**Tuning the minimum direct gap of Lu4Ti3O12 (R-3) through the biaxial strain in the (0001) plane**

For Lu4Ti3O12 (R-3), the biaxial strain in the (0001) plane is varied until the minimum direct gap reaches 2.76 eV within 0.04 eV, with each run calculated by PBEsol in VASP. At settings other than -3, -2, -1 and 0 %, no runs could be done.

Starting at 0 % gives a value of 2.69 eV. With the first run at the limit of the range and its value too low, only the settings on the far side were left to try. -2 % came next and gave 3.05 eV. Between -2 % and 0 % the result passes the target, and a run at -1 % within this range gives 2.87 eV. The search ended without a match. Between the adjacent settings -1 % and 0 % the result passes 2.76 eV, but neither setting is within the tolerance. The best is 0 %, with 2.69 eV, and a straight line between the two points reaches the target at about -0.4 %.